### Search among elemental crystals for a crystal with the wanted longitudinal speed of sound

The question is which of 13 elemental crystals has a longitudinal speed of sound of 4.9 km/s, to within 0.2 km/s. The longitudinal speed of sound is calculated for one candidate at a time with PET-MAD-S 1.6 in UPET 0.3.1.

Values of volume per atom already calculated for the candidates:

\begin{tabular}{lrr}
\hline
candidate & structure & volume per atom (Å³) \\
\hline
W & bcc & 15.9 \\
Au & fcc & 17.8 \\
Sb & bcc & 26.8 \\
Ir & fcc & 14.3 \\
Ge & P4\_32\_12 & 20.8 \\
Pb & hcp & 31.3 \\
Ti & hcp & 17.4 \\
Te & P3\_121 & 36.5 \\
V & bcc & 13.5 \\
Pd & fcc & 14.9 \\
C & diamond & 5.6 \\
Te & P3\_221 & 36.5 \\
Fe & fcc & 9.8 \\
\hline
\end{tabular}

As a guide: in earlier results for elemental crystals, a larger volume per atom usually came with a lower longitudinal speed of sound.

A first run on Fe returns a longitudinal speed of sound of 6.9 km/s.

As the result is above the target, the next candidate should have a larger volume per atom. Pd, at 14.9 Å³, comes out at 4.4 km/s.

Too low. Moving to a smaller volume per atom, we try V (13.5 Å³), which gives 5.0 km/s.

That is the one. Three runs in all.